**Choice of biaxial strain in the (0001) plane to reach a specified strain normal to the plane for HfSi2GeO8 (P3)**

For HfSi2GeO8 (P3), the biaxial strain in the (0001) plane is sought at which the strain normal to the plane equals 0.3 % within 0.1 %. The search uses r2SCAN as implemented in VASP. Calculations can be run only at the following settings: -1.6, -0.8, +0.8 and +1.6 %.

The first run, at +0.8 %, gives −0.2 %. It is known that a crystal that is stretched in a plane usually gets thinner across it. With the present value too low, the search therefore moves to −0.8 %, which returns 0.2 %. The target is reached to within tolerance, and the search ends.